The task: find, among 9 crystals that contain indium, a crystal whose maximum zone-centre phonon frequency without LO shift comes within 20 cm⁻¹ of 943 cm⁻¹. VASP computes one candidate after the other with PBE+D3(BJ). Earlier work has calculated the mean nearest-neighbour distance for all candidates. The table lists them.

| candidate | structure | mean nearest-neighbour distance (Å) |
|---|---|---|
| InAg | WC type | 2.94 |
| InS | P-6m2 | 2.53 |
| In2SbI | P6_3mc | 2.93 |
| InBPN | R3m | 1.81 |
| GaInS2 | R3m | 2.44 |
| GaInTe2 | R3m | 2.70 |
| GaInN2 | P3m1 | 2.00 |
| GaInSe2 | R3m | 2.57 |
| GaInN2 | P-4m2 | 2.02 |

Earlier data on crystals that contain indium suggest that the mean nearest-neighbour distance and the maximum zone-centre phonon frequency without LO shift move apart: a larger mean nearest-neighbour distance mostly comes with a lower maximum zone-centre phonon frequency without LO shift. The choice of candidates follows this.

InAg goes first, with a maximum zone-centre phonon frequency without LO shift of 162 cm⁻¹. To raise the value, we try InBPN, with a mean nearest-neighbour distance of 1.81 Å, which is smaller. It returns 950 cm⁻¹. This crystal fits the target, and the search finishes after two runs.